Among 14 crystals that contain bromine, the workflow searches for one with a refractive index of 1.95 within 0.03. The refractive index is obtained from PBE+D3(BJ) calculations in VASP, one candidate at a time.

The following table gives the minimum direct gap of the candidates, as obtained in earlier calculations.

```json
[
  {"candidate": "Sb2S2IBr (Pmn2_1)", "minimum direct gap (eV)": 1.74},
  {"candidate": "RbBr (CsCl type)", "minimum direct gap (eV)": 4.28},
  {"candidate": "Pb2I3Br (P3m1)", "minimum direct gap (eV)": 2.21},
  {"candidate": "TiPbBr6 (R3)", "minimum direct gap (eV)": 1.43},
  {"candidate": "CdBr2 (R-3m)", "minimum direct gap (eV)": 2.91},
  {"candidate": "Ca2I3Br (P3m1)", "minimum direct gap (eV)": 4.20},
  {"candidate": "MgBr2 (CdI2 type)", "minimum direct gap (eV)": 4.38},
  {"candidate": "BeIBr (Ima2)", "minimum direct gap (eV)": 4.51},
  {"candidate": "Al2Se2BrCl (Pmm2)", "minimum direct gap (eV)": 1.46},
  {"candidate": "LuScBr2O2 (P4mm)", "minimum direct gap (eV)": 3.82},
  {"candidate": "ZnGeBr6 (R3)", "minimum direct gap (eV)": 1.45},
  {"candidate": "Bi2BrClO2 (Imma)", "minimum direct gap (eV)": 2.62},
  {"candidate": "ZrHf2TiBr4N4 (Fmm2)", "minimum direct gap (eV)": 1.39},
  {"candidate": "CaBr2 (CdI2 type)", "minimum direct gap (eV)": 4.65}
]
```

In earlier results for crystals that contain bromine, the refractive index mostly falls as the minimum direct gap rises, so that a larger minimum direct gap goes with a lower refractive index. The candidates are chosen accordingly.

For the first candidate, CaBr2, the calculation gives 1.79.

Because the value is too low, the search turns to Ca2I3Br, which has a smaller minimum direct gap (4.20 eV). The calculation gives 1.93.

This value matches 1.95 within the tolerance, so this crystal is the one that was looked for.